The task: find one of 10 crystals of four elements whose bulk modulus is 91 GPa, within 6 GPa. We calculate candidates one by one with PET-OMat-S in UPET 0.3.1. Earlier work gives us the volume per atom for all candidates. The table collects them.

```json
[
  {"candidate": "LiAl2AgTe4", "structure": "I-4", "volume per atom (Å³)": 30.992},
  {"candidate": "CoNiSiGe", "structure": "P2_1", "volume per atom (Å³)": 11.951},
  {"candidate": "LiFe3Co3Si4", "structure": "R3m", "volume per atom (Å³)": 11.561},
  {"candidate": "TiTa2CrO8", "structure": "Imm2", "volume per atom (Å³)": 11.418},
  {"candidate": "Fe4Co2AgAu", "structure": "Pmmm", "volume per atom (Å³)": 13.254},
  {"candidate": "Cs4NbBiBr12", "structure": "R-3m", "volume per atom (Å³)": 41.930},
  {"candidate": "NbV3Si3Ge", "structure": "Pm", "volume per atom (Å³)": 14.355},
  {"candidate": "Al3BAs2P2", "structure": "Fmm2", "volume per atom (Å³)": 19.503},
  {"candidate": "MgPb2Te2Se", "structure": "I4/mmm", "volume per atom (Å³)": 31.784},
  {"candidate": "W2MoSi4Ge2", "structure": "Fmm2", "volume per atom (Å³)": 14.219}
]
```

Earlier data on crystals of four elements show a trend. Those with a larger volume per atom mostly have a lower bulk modulus. We let this trend guide the search. The first candidate is W2MoSi4Ge2. Its bulk modulus comes out as 193 GPa. Above the target. Next comes LiAl2AgTe4, with a larger volume per atom of 30.992 Å³. It gives 34 GPa. Below the target. Next comes Al3BAs2P2, with a smaller volume per atom of 19.503 Å³. It gives 87 GPa. This is within the tolerance of the target, and the search stops after three runs.